ZrHfO4 (Pc): the biaxial strain in the (010) plane required for a given minimum optical phonon frequency

It was to be found at which biaxial strain in the (010) plane the minimum optical phonon frequency of ZrHfO4 (Pc) comes to 100.99 cm⁻¹, within 0.60 cm⁻¹. For this, calculations were run with r2SCAN in the unnamed code. Only -0.5, 0, +0.5 and +1 % are available as settings for these runs.

A value of 108.85 cm⁻¹ was obtained from the first run, at 0 %.

Too high a value was obtained, and one run does not show which way to go. A second run at -0.5 % gave 119.54 cm⁻¹.

By a linear estimate through the last two runs, about +0.37 % would be needed. At +0.5 %, the nearest setting available, 101.32 cm⁻¹ was obtained.

The tolerance is met by this value, so the search was concluded.